### Which of the crystals of four elements has the wanted maximum zone-centre phonon frequency without LO shift

Which of 10 crystals of four elements has a maximum zone-centre phonon frequency without LO shift of 698 cm⁻¹, within 20 cm⁻¹? The maximum zone-centre phonon frequency without LO shift is calculated with PET-OMAD-S in UPET, one candidate at a time. The mean atomic mass of every candidate is already known and is listed below.

| candidate | structure | mean atomic mass (u) |
|---|---|---|
| Al2Ga3Sb4N | Imm2 | 76.42 |
| In5SbAsP3 | R3m | 86.37 |
| Li6CrSiO8 | Pm | 15.61 |
| BeCd2TeSe2 | P3m1 | 86.56 |
| HfTi3C2N2 | Pmm2 | 46.77 |
| GeSnSb4S8 | Cm | 66.78 |
| VInHg2As4 | I-4 | 108.33 |
| Cu2HgPbTe4 | I-42m | 130.66 |
| ScAlGaN3 | I4mm | 30.61 |
| ZrHfTi2S8 | C2/m | 51.83 |

For crystals of four elements, earlier results show that mean atomic mass and maximum zone-centre phonon frequency without LO shift mostly move in opposite directions: a higher mean atomic mass usually means a lower maximum zone-centre phonon frequency without LO shift. The choice follows from this.

For the first candidate, Al2Ga3Sb4N, the calculation gives 373 cm⁻¹. To bring the value up, we pick a crystal whose mean atomic mass is lower: ScAlGaN3, at 30.61 u. The result is 702 cm⁻¹. This crystal meets the target of 698 cm⁻¹ within the tolerance, so it is the one we wanted.